### Which pressure gives La2MgTiO6 (P2_1/c) the wanted minimum direct gap

Calculations with LAK in VASP serve to determine the pressure at which La2MgTiO6 (P2_1/c) reaches a minimum direct gap of 3.940 eV, within 0.006 eV. All calculations start from structures relaxed with PBE. Calculations can be carried out only at the following settings: 0, 3, 6, 9 and 12 GPa.

The first run, at 0 GPa, gives 3.821 eV.

With the first run at the end of the available range and its result too low, all remaining candidates lie on one side. 6 GPa is tried next and gives 3.884 eV.

A straight line through the last two runs reaches the target at about 11.3 GPa. The nearest available setting is 12 GPa, which gives 3.936 eV.

This meets the target of 3.940 eV within the tolerance, and no further runs are needed after three runs.

Below, each run described above appears in the sequence in which it was performed.

| pressure (GPa) | minimum direct gap (eV) |
|---|---|
| 0 | 3.821 |
| 6 | 3.884 |
| 12 | 3.936 |